**Screening crystals of space group Pa-3 for a chosen band gap**

Target: a band gap of 9.35 eV (tolerance 0.10 eV) among 11 crystals of space group Pa-3. I run HSE06 in VASP on one candidate after another. The structures were relaxed beforehand with PBEsol, not with the method used here. The candidates with their known mean atomic mass:

```
candidate	mean atomic mass (u)
FeS2	39.99
MgF2	20.77
NbAs2	80.92
AlAs	50.95
PtN2	74.36
AlP	28.98
RhS2	55.68
ZrS2	51.78
PdAs2	85.42
TiO2	26.62
MnSe2	70.96
```

My choice follows earlier results for crystals of space group Pa-3, in which a higher mean atomic mass mostly came with a smaller band gap.

The first crystal I calculate is TiO2, with a band gap of 2.84 eV.

Below target, so I go to MgF2, with a lower mean atomic mass of 20.77 u, and get 9.33 eV.

This crystal meets the target of 9.35 eV, and the search is over.